### Finding a crystal with a set mean nearest-neighbour distance among crystals that contain rhenium

Using PBE in VASP, we calculate the mean nearest-neighbour distance of 11 crystals that contain rhenium one by one until a value of 1.839 Å, within 0.030 Å, turns up.

For each candidate, the mean atomic mass is known in advance:

```
candidate,mean atomic mass (u)
KRe2S6 (Fd-3m),67.1
Co2ReWP2 (Pmn2_1),91.6
TiReGe (P-62m),102.2
Re2WMoO12 (P4mm),52.8
FeCuRe2 (Pmm2),123.0
AgReO4 (I4_1/a),59.7
Sr2MgReS6 (Fm-3m),57.8
Ba2MnReSb4 (I-4m2),125.4
ZnAgRe2 (P4/mmm),136.4
Mn3In4Ni8Re (Pm-3m),80.0
FeReB8 (C2/m),32.9
```

For crystals that contain rhenium, earlier results show that the mean nearest-neighbour distance is mostly larger where the mean atomic mass is higher. We let this guide the search.

First up is KRe2S6, which gives 2.503 Å. The last value is too high. A lower mean atomic mass points to Re2WMoO12, at 52.8 u, which gives 1.857 Å. This crystal meets the target, and the search ends after two runs.